Task: find the pressure that brings the density of TiRuO4 (P2_1/c) to 6.319 g/cm³. The result may deviate by 0.010 g/cm³. We compute with PBEsol in VASP. The available settings are 0, 2.5, 5 and 10 GPa. No others can be used.

The first run is at 0 GPa. It gives 6.207 g/cm³.

The value so far is too low. We know that pressure raises the density. The next setting is therefore 2.5 GPa. It gives 6.262 g/cm³.

A linear estimate puts the target at about 5.1 GPa. The closest setting we can use is 5 GPa. This yields 6.316 g/cm³.

This is close enough. The search is complete after three runs.

The table lists every run described above, in the order in which it was made.

| pressure (GPa) | density (g/cm³) |
|---|---|
| 0 | 6.207 |
| 2.5 | 6.262 |
| 5 | 6.316 |